Problem: which of 12 films that contain magnesium has a band gap of 3.55 eV, to within 0.10 eV? We calculate the band gap with HSE06 in the unnamed code, one candidate at a time.

From earlier calculations we have the following values of mean nearest-neighbour distance for the candidates.

```
candidate           crystal structure    film  mean nearest-neighbour distance (Å)
La2MgHfO6(11-20)                  R-3   8.6 Å                                2.081
MgZnTe2(110)                    I-42d   6.7 Å                                2.641
Mg2SbN3(110)                   Cmc2_1  10.2 Å                                1.973
MgZn2P2(11-20)                  P-3m1   7.8 Å                                2.437
Mg2AlAgS4(100)                  I-42m  14.2 Å                                2.312
MgVO3(010)                       Cmcm   5.1 Å                                1.808
SrMg2As2(10-11)                 P-3m1  16.9 Å                                2.756
La2MgMnO6(11-20)                  R-3  11.0 Å                                1.978
MgNiO3(0001)                      R-3   4.5 Å                                1.852
Mg2Zn3TeSe4(11-20)                R3m   6.2 Å                                2.474
Mg3N2(11-20)                     R-3c  10.8 Å                                2.046
Mg2V2O7(110)                     C2/m  10.1 Å                                1.753
```

Among films that contain magnesium, a larger mean nearest-neighbour distance has so far mostly gone with a smaller band gap. This guides the choice of the next candidate.

For Mg3N2(11-20), the first crystal we calculate, the band gap is 1.37 eV. As the value falls short of the target, the next candidate is chosen with a smaller mean nearest-neighbour distance. This is Mg2V2O7(110) (1.753 Å), which yields 4.62 eV. The linear estimate through the last two points is a mean nearest-neighbour distance of about 1.849 Å. We calculate MgNiO3(0001), whose mean nearest-neighbour distance of 1.852 Å is closest, and get 3.36 eV. Drawing a straight line through the last two results, we expect the target at a mean nearest-neighbour distance of roughly 1.837 Å. We take MgVO3(010) (1.808 Å) and obtain 3.52 eV. The search ends here, since this is the crystal we wanted.